### TiO2 (I4_1/amd): setting the volume per atom by way of the share of Ti replaced by Hf

The question here is at which share of Ti replaced by Hf the volume per atom of TiO2 (I4_1/amd) reaches 12.4 Å³, within 0.1 Å³, and we answer it with MACE-MPA-0 calculations in MACE. What we have to work with is a fixed set of settings, namely 0, 25, 50, 75 and 100 %.

The first run is at 75 %, and it comes out at 13.6 Å³. Too high, but one run alone doesn't show the direction, so we try 50 % next and get 13.0 Å³. A straight line through the last two runs reaches the target at about 25 %. The nearest setting we can use is 25 %, and it gives 12.4 Å³. That is close enough, and with three runs made the search is finished.